Finding a crystal of chosen maximum zone-centre phonon frequency without LO shift among crystals of space group I4mm that contain sulfur

The aim is to find, among 11 crystals of space group I4mm that contain sulfur, one with a maximum zone-centre phonon frequency without LO shift of 281.4 cm⁻¹, to within 10.0 cm⁻¹. The maximum zone-centre phonon frequency without LO shift is calculated with PET-OMat-S in UPET, one candidate at a time.

The table gives the known mean atomic mass for every candidate.

```
candidate	mean atomic mass (u)
Ni6SbS2	59.78
SnPb4Se2S3	120.16
Ge4SnTe2S3	76.06
Cd4SnTe2S3	91.97
SnPb2Se2S	120.52
Mg2SnSe2S	59.55
TaVS5	56.03
HfMoS5	62.11
Ni6SiS2	49.37
Cd2SnSe2S	88.92
RuMoS5	51.05
```

For crystals of space group I4mm that contain sulfur, earlier data link a higher mean atomic mass to a lower maximum zone-centre phonon frequency without LO shift in most cases, and this steers the selection.

The first candidate is HfMoS5, with a maximum zone-centre phonon frequency without LO shift of 490.1 cm⁻¹. That is too high. The next candidate has a higher mean atomic mass: Cd4SnTe2S3 (91.97 u), which gives 283.1 cm⁻¹. That matches the target of 281.4 cm⁻¹ within the tolerance, so this is the crystal looked for, found after two runs.